### Dependence of the minimum direct gap of AgPbBrO (P4/nmm) on the pressure and search for a target value

For AgPbBrO (P4/nmm), the pressure is sought at which a minimum direct gap of 0.26 eV is obtained, with a tolerance of 0.01 eV. All runs were carried out with LDA in SIESTA. Prior to these calculations, all structures had been relaxed with r2SCAN+rVV10. The settings accessible to the calculations are restricted to 0, 1, 2, 3 and 4 GPa.

The search is started at 3 GPa, which yields 0.34 eV. This value is too high. Since a single run does not show in which direction the setting must be changed, a second calculation is performed at 2 GPa, which gives 0.26 eV. This result meets the target within the tolerance. The search was accordingly concluded, two runs having been made in all.